A crystal with the wanted change in volume per atom among lead-doped crystals

Goal: find a crystal among 15 lead-doped crystals with a change in volume per atom of 1.976 % ± 0.200 %. Each candidate gets its own r2SCAN run in the unnamed code.

For each candidate, the distance to the site's neighbours from earlier calculations is as follows.

```
candidate    crystal structure                                                               defect  mean distance to neighbours (Å)
Sc2InN3                  P-3m1   Pb-doped, +3% biaxial strain in the (0001) plane, cell of 24 atoms                            2.416
Al2Ga2As3P               P-4m2  Pb-doped, +0.5% biaxial strain in the (001) plane, cell of 32 atoms                            2.732
Ti4O5                     I4/m                                           Pb-doped, cell of 36 atoms                            2.405
Zn2GeSnAs4                 I-4                                           Pb-doped, cell of 40 atoms                            2.690
Nb3In                    Pm-3n                                           Pb-doped, cell of 32 atoms                            2.992
TaAl3                   I4/mmm                                           Pb-doped, cell of 36 atoms                            2.895
Ca2NbBiO6                 Amm2                                           Pb-doped, cell of 40 atoms                            2.584
Th3In5                    Cmcm                                           Pb-doped, cell of 32 atoms                            3.301
InSb               zinc blende                                           Pb-doped, cell of 32 atoms                            2.949
IrSb3                     Im-3                                           Pb-doped, cell of 32 atoms                            2.850
PtIrMo6                   Pm-3                                           Pb-doped, cell of 32 atoms                            2.857
ZnGa2O4                 spinel                                           Pb-doped, cell of 28 atoms                            2.258
Al2GaCo3                P4/mmm                                           Pb-doped, cell of 24 atoms                            2.577
LaBiTeO2                  I4mm                                           Pb-doped, cell of 25 atoms                            2.523
Ga2In2Sb3As                R3m                                           Pb-doped, cell of 32 atoms                            2.899
```

Earlier results for lead-doped crystals show that those with a larger distance to the site's neighbours mostly have a smaller change in volume per atom. That guides which candidate to try.

I started with Pb-doped PtIrMo6, which gives a change in volume per atom of 1.335 %.

Too low. Going to a smaller distance to the site's neighbours, I picked Pb-doped Al2Ga2As3P (2.732 Å), which gives 1.795 %.

That is the one. Finished after two runs.